A worked example: screening films with (110) faces by ionisation energy

Which of these 9 films with (110) faces has an ionisation energy of 6.860 eV, to within 0.080 eV? To find out, we calculate the ionisation energy for one candidate at a time, using r2SCAN in VASP. These calculations did not relax the structures themselves. The structures had already been relaxed with PBEsol. Before we begin, it helps to look at the band gap of each candidate. The values come from earlier calculations and are shown below.

| candidate | crystal structure | film | band gap (eV) |
|---|---|---|---|
| GeSe2(110) | I-42d | 8.2 Å | 1.748 |
| CdSe(110) | zinc blende | 12.9 Å | 1.607 |
| GeS2(110) | I-42d | 11.8 Å | 2.375 |
| InSb(110) | – | 12 Å, Sb at the surface | 0.840 |
| HgSe(110) | – | 9 Å, Se at the surface | 0.803 |
| GaAs(110) | zinc blende | 10.1 Å | 1.011 |
| CdO(110) | zinc blende | 3.6 Å | 1.268 |
| SrO(110) | rock salt | 5.4 Å | 1.462 |
| KNaCl2(110) | – | 9 Å, Na at the surface | 4.921 |

Earlier calculations on films with (110) faces show a trend that guides our choice: crystals of this kind with a larger band gap mostly have a higher ionisation energy.

1. To begin, we calculate CdSe(110) and obtain an ionisation energy of 5.960 eV.
2. Too low. So the next pick has a larger band gap. GeS2(110), with 2.375 eV, gives 6.914 eV.

The calculation for GeS2(110) gives 6.914 eV, which is close enough to 6.860 eV. We are done after two runs.